The question is at which pressure the density of AlN (wurtzite) reaches 3.346 g/cm³, within 0.005 g/cm³. Calculations with PBEsol in VASP are used to answer it. Runs can be carried out at 0, 1.5, 3, 4.5 and 6 GPa, and at no other setting.

Starting at 0 GPa, the calculation returns 3.253 g/cm³.

The value so far is too low. It is known that pressure raises the density. The next run therefore uses 1.5 GPa, which gives 3.277 g/cm³.

Fitting a straight line through the last two runs suggests about 5.8 GPa. At 6 GPa, the nearest available setting, the value is 3.346 g/cm³.

This meets the target of 3.346 g/cm³ within the tolerance. Three runs were needed in total.